The volume per atom of Sn3Te2S2 (P-1) is to be brought to 26.023 Å³, within 0.100 Å³, by choosing the share of Te replaced by Se. PBEsol calculations in VASP 6.6.1 are used. Calculations are available only at 0, 25, 50, 75 and 100 %.

A first calculation at 75 % yields 26.684 Å³.

The result is too high. A second run at 100 % shows the direction. It gives 26.072 Å³.

This is within the tolerance, and the search ended.